This section looks for the biaxial strain in the (001) plane at which the electronic permittivity of NaAlH4 (I4_1/a) comes to 3.26 (to within 0.01). The calculations use PBE in VASP. Runs are possible at -4.5, -3, -1.5 and 0 % and at no other settings.

The search starts at 0 %. The result there is 3.22. With the first run already at an end of the range and its value too low, there was just one direction left to go. Moving that way to -3 % gave 3.29. A linear estimate from the last two runs puts the target at roughly -1.7 %. We therefore run at -1.5 %, the closest available setting, and obtain 3.26. That is close enough to the target to count, and the search ends here.